At which share of Te replaced by Se does the lattice parameter a of ZnTe (zinc blende) reach 5.97 Å, within 0.02 Å? We answer this with calculations using SevenNet-0 in SevenNet. For this question, the set of allowed settings is fixed: 0, 25, 50, 75 and 100 %.

We start at 0 %. The result is 6.18 Å.

The result of the first run, made at the edge of the range of settings, was above the target. This leaves settings on one side only. Of these, 50 % is run next, with the result 5.97 Å.

This is within the tolerance, so the search ends.